# Matching a set shear modulus within crystals of space group P4/mmm

One candidate at a time, the shear modulus of 13 crystals of space group P4/mmm is calculated with PET-OMat-S in UPET 0.3.1 until one comes to 78.39 GPa, within 4.00 GPa.

Candidates and their volume per atom, from prior calculations:

```
candidate,volume per atom (Å³)
CoNiGe4,15.2
TaNbRh6,14.8
TiAl5Ir,16.4
BaGa4Cu3,19.3
Hf3Mn,19.0
NiCu2Ru,12.2
MnFe2Ni3,11.3
Mn2Ni9Pt,11.6
Al3NiCu2,12.8
Ti2AlCo,14.7
AgAu,17.8
MoTeO6,13.9
NiIr,12.7
```

In earlier results for crystals of space group P4/mmm, the shear modulus is mostly lower when the volume per atom is larger. This is used to choose the next candidate.

The search starts with NiCu2Ru, which gives 52.70 GPa.

Since the value is below the target, a candidate with a smaller volume per atom follows: MnFe2Ni3, at 11.3 Å³. Result: 77.21 GPa.

The target value 78.39 GPa is met by this crystal, and the search stops.